At which strain along [001] under uniaxial stress does the volume per atom of Sr2CuTeO6 (I4/m) reach 13.19 Å³, within 0.01 Å³? Runs with PBE in VASP answer this. Runs are restricted to -0.75, 0, +0.75 and +1.5 %, and the search is confined to these settings.

A first run at 0 % yields 13.10 Å³. It is known that stretching a crystal usually gives it more volume. Because the current value is too low, the next run used +0.75 % and obtained 13.14 Å³.

The last two runs, joined by a straight line, point to about +1.69 %. At +1.5 %, the nearest available setting, the result is 13.19 Å³. Since the result is within the tolerance, the search ends.